Setting the volume per atom of InCuSe2 (P-4m2) by varying the strain along [001] under uniaxial stress

We seek the strain along [001] under uniaxial stress at which InCuSe2 (P-4m2) has a volume per atom of 26.256 Å³. A deviation of 0.009 Å³ is accepted. The volume per atom is calculated with optB88-vdW, using SIESTA 5.4.2. The choice of setting is limited. A run can be made at 0, +1, +2 and +3 % only.

A first calculation at +3 % yields 26.315 Å³. The current value is too high. We recall that stretching a crystal usually gives it more volume. This points to +2 % as the next setting, and the calculation gives 26.259 Å³. This lies within the tolerance of the target, so the search ends.